Which of 10 crystals that contain lithium has a formation energy of −0.750 eV/atom, within 0.050 eV/atom? I calculate the formation energy with PBE+D3(BJ) in CP2K 2026.2, one candidate at a time.

The mean nearest-neighbour distance of each candidate is known from earlier calculations and is listed below.

```
candidate,mean nearest-neighbour distance (Å)
Li3Bi (Fm-3m),2.855
Li2CdGeO4 (C2/m),2.000
LiAgO (half-Heusler),2.305
LiSbO2 (R-3m),2.319
LiAgS (half-Heusler),2.551
LiAgSe (half-Heusler),2.658
Li3Ag (I4/mmm),2.758
Li3PS4 (I-42m),2.183
LiAgTe (half-Heusler),2.818
LiGaO2 (P4/mmm),1.922
```

For crystals that contain lithium, a larger mean nearest-neighbour distance has mostly gone with a higher formation energy in earlier results, and this guided my choice.

I start with Li2CdGeO4, whose formation energy comes out at −1.691 eV/atom. Too low, so next comes LiAgS with a larger mean nearest-neighbour distance of 2.551 Å, giving −0.747 eV/atom. It matches the target of −0.750 eV/atom, so the search ends with this crystal.